We searched 14 crystals of space group Pm-3 for a formation energy of −0.19 eV/atom within 0.02 eV/atom, calculating one candidate at a time with PBE in Quantum ESPRESSO 7.5. The table lists the mean nearest-neighbour distance of each candidate, taken from earlier calculations.

```
candidate,mean nearest-neighbour distance (Å)
V6SiAs,2.388
GaMo6As,2.550
GaMo6P,2.507
AlMo6Sn,2.548
CaMgPt6O8,2.117
Ta6AlSb,2.683
Ta6AuSb,2.709
GaMo6Sb,2.553
AlMo6Si,2.525
GaMo6Bi,2.543
Nb6AuIr,2.637
PtIrMo6,2.564
Nb6GaSn,2.651
Nb6AlIn,2.637
```

Earlier results for crystals of space group Pm-3 show that those with a larger mean nearest-neighbour distance mostly have a higher formation energy, which guides the choice.

The search begins with GaMo6As, at −0.11 eV/atom. Above the target, hence GaMo6P next, whose mean nearest-neighbour distance of 2.507 Å is smaller. Result: −0.19 eV/atom. The target, −0.19 eV/atom, is met within tolerance, so the search ends with this crystal after two runs.